The question here: at what biaxial strain in the (0001) plane does the mean nearest-neighbour distance of AuPd (R-3m) reach 2.8140 Å, within 0.0010 Å? We answer it with PET-MAD-S 1.6 calculations in UPET. In this set of calculations, runs are possible at -1, -0.5, 0, +0.5 and +1 % and nowhere in between.

Our first calculation is at 0 %, and it gives 2.8234 Å. Too high so far. A second run at -1 %, to learn the direction, gives 2.8344 Å. Drawing a straight line through the last two results, we expect the target at about +0.85 %. At +1 %, the nearest setting we can use, the result is 2.8134 Å. That is within the tolerance, so the search ends here after three runs.